### Which value of the pressure brings CsLuTi2O6 (Amm2) to the wanted effective electron mass

The question was what pressure brings the effective electron mass of CsLuTi2O6 (Amm2) to 1.451 mₑ, give or take 0.010 mₑ. I searched for the answer with r2SCAN in VASP. I can't choose the setting freely. The runs can be done at 0, 1.5, 3, 4.5 and 6 GPa and at no other values.

At 0 GPa, the first result was 1.719 mₑ. The value from my first run was too high, and that run had used the last setting available in that direction. That left one side only, so I tried 1.5 GPa and got 1.714 mₑ. The direction was right but the step too small, so the next run was at 3 GPa, which gave 1.638 mₑ. Following a straight line through the last two results, I expected the target near 6.7 GPa. So I tried 6 GPa, the nearest setting, and got 1.453 mₑ. Close enough to the target, so I stopped here.